We seek, among 14 crystals of space group P3m1 that contain sulfur, a crystal whose elastic constant C33 is 55.7 GPa to within 2.0 GPa. Each candidate is calculated in turn using PET-OMAD-S in UPET 0.3.1.

The table lists the volume per atom of every candidate, taken from earlier calculations.

| candidate | volume per atom (Å³) |
|---|---|
| Zn2TeS | 23.48 |
| Cd2HgS3 | 24.92 |
| Ga2CS | 15.81 |
| Cd3TeSeS | 28.87 |
| Hg6Te3Se2S | 31.09 |
| Hg2TeS | 29.87 |
| Cd2TeS | 29.26 |
| MgPb2SeS2 | 23.83 |
| HgPbSeS | 31.67 |
| Mg2Zn3CdSe5S | 23.95 |
| Zn4Te2SeS | 24.33 |
| Cu4SeS3 | 17.50 |
| Zn6Te2SeS3 | 22.57 |
| MgHgS2 | 23.87 |

Earlier results for crystals of space group P3m1 that contain sulfur show that those with a larger volume per atom mostly have a lower elastic constant C33. This guides the choice of the next candidate. Start with MgPb2SeS2. The result is 92.9 GPa. This result is too high. A crystal with a larger volume per atom is tried next. That is Hg2TeS, with a volume per atom of 29.87 Å³. It gives 81.5 GPa. The result exceeds the target. We therefore choose HgPbSeS, whose volume per atom is larger (31.67 Å³), and obtain 55.2 GPa. Since this agrees with the target 55.7 GPa, the crystal sought has been found.